## Control of the volume per atom of SiC (P6_3mc) by the pressure

For SiC (P6_3mc), the pressure is sought at which the volume per atom comes to 10.165 Å³ within 0.030 Å³. The runs use PET-OMat-S in UPET 0.3.1. Calculations are available only at the following settings: 0, 3, 6 and 9 GPa.

Starting at 0 GPa, the value comes out as 10.492 Å³. Because pressure lowers the volume per atom and the value so far is too high, 3 GPa is the setting to try next. It gives 10.350 Å³. By a linear estimate, the target lies at about 6.9 GPa. The next run uses the nearest available setting, 6 GPa, and gives 10.216 Å³. The direction was right and the distance too short. At 9 GPa, the value is 10.090 Å³. No available setting meets the target of 10.165 Å³. The results for the neighbouring settings 6 GPa and 9 GPa bracket it, but neither lies within the tolerance. The closest is 6 GPa, with 10.216 Å³. A straight line between the two results reaches the target at about 7.2 GPa.